### Finding the strain along the line at right angles to a shortest lattice vector under uniaxial stress at which MoSe2 (single layer) reaches a target minimum direct gap

We sought the strain along the line at right angles to a shortest lattice vector under uniaxial stress at which the minimum direct gap of MoSe2 (single layer) reaches 1.639 eV, within 0.007 eV, using PBEsol calculations in VASP 6.6.1. Runs can be carried out only at -1.2, 0, +1.2 and +2.4 %, with no intermediate settings.

The search starts at 0 % with a result of 1.583 eV. Being too low, this value called for a second run to establish the direction, and at +2.4 % we find 1.494 eV.

From a straight line through the last two points, the target should lie at roughly -1.5 %. The run at -1.2 %, the nearest setting available, yields 1.636 eV. The value is within the tolerance, which ends the search.